Finding the share of Si replaced by Ge that gives Si3P4 (P6_3/m) a chosen lattice parameter c

We want to find the share of Si replaced by Ge at which Si3P4 (P6_3/m) has a lattice parameter c of 3.74 Å, within 0.01 Å. To find it, we use calculations with PBE, carried out in GPAW. Calculations are available only at the following settings: 0, 33.3, 66.7, 83.3 and 100 %.

We start at 100 % and obtain 3.90 Å.

Since the first run already sat at one end of the range of settings and its value was too high, the remaining candidates all lie on one side of it. Of these, 83.3 % comes next, and it gives 3.85 Å.

If we draw a straight line through the last two results, it meets the target near 47 %. We run at 33.3 %, the closest setting available, and obtain 3.74 Å.

This is within the tolerance of the target, so the search ends here.